Finding the pressure at which Sn (diamond) attains a target volume per atom

To find the pressure that gives Sn (diamond) a volume per atom of 33.37 Å³ within 0.20 Å³, I ran a series of MACE-MPA-0 calculations with MACE 0.3.16. Only a fixed set of settings could be run, namely 0, 1.5, 3 and 6 GPa.

At 0 GPa, the first calculation yielded 35.80 Å³. It is known that pressure lowers the volume per atom. Because the current value was too high, this pointed to 1.5 GPa as the next setting, and the run there gave 34.48 Å³. From a straight line through the previous two runs, I estimated about 2.8 GPa. The nearest setting available was 3 GPa, where the value came out as 33.47 Å³. This is within the tolerance, so the search ended there after three runs.